Finding the biaxial strain in the (0001) plane that gives HfN (NiAs type) the wanted density

Using VASP with PBE, I searched for the biaxial strain in the (0001) plane at which the density of HfN (NiAs type) comes to 14.18 g/cm³, within 0.04 g/cm³. For this check, the available settings are -3, -2, -1 and 0 %, so the answer has to come from one of those.

At 0 % the result is 13.68 g/cm³.

Stretching a crystal usually lowers its density. Given that the value is too low, -1 % is the sensible next setting, and it gives 13.90 g/cm³.

Drawing a straight line through the last two results puts the target near -2.3 %. I ran the nearest setting, -2 %, and got 14.10 g/cm³.

That moved toward the target but fell short. The next run, at -3 %, gives 14.30 g/cm³.

The target of 14.18 g/cm³ lies between the results for -3 % and -2 %, which are neighbouring settings, but neither result is within the tolerance. The closest is -2 %, with 14.10 g/cm³. A straight line between the two results reaches the target at about -2.4 %.